To find the biaxial strain in the (0001) plane at which WMoSe3S (P3m1) has a minimum direct gap of 1.11 eV (within 0.02 eV), I ran a series of LDA calculations with GPAW. Before these calculations, all structures had been relaxed with PBE+D3(BJ). Runs are only possible at -3, -1.5, 0, +1.5 and +3 %, so the answer has to come from one of those settings.

At +3 %, the first result is 0.98 eV. The first run used the setting at the very end of the range, and its result was too low, so the search continued with the settings on the only side left, beginning with 0 %. It gave 1.27 eV. Drawing a straight line through the two most recent points puts the target near +1.7 %, so the next run is at +1.5 %, the closest setting available, and it yields 1.12 eV. That is within the tolerance of the target, so the search stops here.